At what biaxial strain in the (001) plane does the band gap of K2Li3GaO4 (P2_1/c) reach 3.34 eV, within 0.01 eV? Calculations with PBE in VASP answer this. The available settings are -1.6, -0.8, 0, +0.8 and +1.6 %. No others can be computed.

Start at 0 %. This gives 3.45 eV.

This is too high. With a single run the direction is unknown, so we test -1.6 % and get 3.57 eV.

By a linear estimate, the target lies at about +1.47 %. The closest available setting is +1.6 %, and it gives 3.34 eV.

That is within the tolerance, so no further run is needed. Total: three runs.

The following table gathers the runs above in the order made.

| strain (%) | band gap (eV) |
|---|---|
| 0 | 3.45 |
| -1.6 | 3.57 |
| 1.6 | 3.34 |